### Search among crystals that contain calcium for a given formation energy

Target: a formation energy of -0.589 eV/atom, within 0.100 eV/atom, among 10 crystals that contain calcium. Calculations run one candidate at a time, with PBE in VASP.

Known volume per atom of the candidates, taken from earlier calculations:

```
candidate       structure  volume per atom (Å³)
Ca3CdC4O12            P-1                  12.8
CaPbSe2            P4/mmm                  28.4
Ba3SrCa2Mo2O12      P-4m2                  14.9
Ba2CaTi3O9           Amm2                  13.0
Ca3Ni4As4           I-43m                  18.2
BaCaNCl               R3m                  23.7
CaAl6Ga3Co2        P6/mmm                  17.4
Sr2CaZr2O7           I4mm                  15.0
SrCaNCl               R3m                  21.4
Ca3FeCu2Pb3          Imm2                  23.9
```

In crystals that contain calcium, volume per atom is a useful guide, since earlier results mostly pair a larger volume per atom with a higher formation energy.

Starting with Ba2CaTi3O9: -3.092 eV/atom. That is below the target, so the next candidate should have a larger volume per atom: Ca3FeCu2Pb3, whose volume per atom is 23.9 Å³. It gives -0.191 eV/atom. Linear estimate from the last two results: a volume per atom of about 22.4 Å³. Next is SrCaNCl (21.4 Å³), the closest left, with -1.493 eV/atom. The last two results give a linear estimate of about 23.1 Å³ for the volume per atom. Among the remaining crystals BaCaNCl is closest, at 23.7 Å³. It gives -1.396 eV/atom. Nothing found after four runs. Going by the results and the search rule, the volume per atom sought lies between 23.7 Å³ and 23.9 Å³. No remaining candidate sits in that interval. The nearest result was that of Ca3FeCu2Pb3, -0.191 eV/atom.